Going through rhodium vacancies for one with the wanted defect formation energy

Goal: find which of 9 rhodium vacancies has a defect formation energy of 2.7 eV, within 0.1 eV. We calculate the defect formation energy one candidate at a time with PBE in Quantum ESPRESSO.

Below is the outward shift of the neighbours per candidate, as found in earlier calculations.

```json
[
  {"candidate": "MgRh", "crystal structure": "CsCl type", "defect": "Rh vacancy, cell of 31 atoms", "mean outward shift of neighbours (Å)": 0.0},
  {"candidate": "Al4CuRh", "crystal structure": "I422", "defect": "Rh vacancy, cell of 23 atoms", "mean outward shift of neighbours (Å)": -0.1},
  {"candidate": "Al2RhRu", "crystal structure": "Pm", "defect": "Rh vacancy (site 1 of 3), cell of 23 atoms", "mean outward shift of neighbours (Å)": 0.0},
  {"candidate": "RhRu", "crystal structure": "R-3m", "defect": "Rh vacancy, cell of 31 atoms", "mean outward shift of neighbours (Å)": 0.0},
  {"candidate": "RhPb2", "crystal structure": "I4/mcm", "defect": "Rh vacancy, cell of 23 atoms", "mean outward shift of neighbours (Å)": 0.0},
  {"candidate": "Pt2Rh", "crystal structure": "CdI2 type", "defect": "Rh vacancy, +1.5% biaxial strain in the (0001) plane, cell of 26 atoms", "mean outward shift of neighbours (Å)": 0.0},
  {"candidate": "HfRh3", "crystal structure": "Cu3Au type", "defect": "Rh vacancy, cell of 31 atoms", "mean outward shift of neighbours (Å)": 0.0},
  {"candidate": "Rh2O3", "crystal structure": "R-3c", "defect": "Rh vacancy, cell of 39 atoms", "mean outward shift of neighbours (Å)": 0.1},
  {"candidate": "Al2Rh", "crystal structure": "P4/mmm", "defect": "Rh vacancy, cell of 23 atoms", "mean outward shift of neighbours (Å)": 0.0}
]
```

The choice is guided by earlier results for rhodium vacancies, where a larger outward shift of the neighbours mostly came with a lower defect formation energy.

First candidate: the Rh vacancy in Pt2Rh, with a defect formation energy of 1.3 eV. Below target. Next is the Rh vacancy in Al4CuRh, with a smaller outward shift of the neighbours (-0.1 Å). Result: 2.7 eV. This one fits 2.7 eV within the tolerance, so the search ends here after two runs.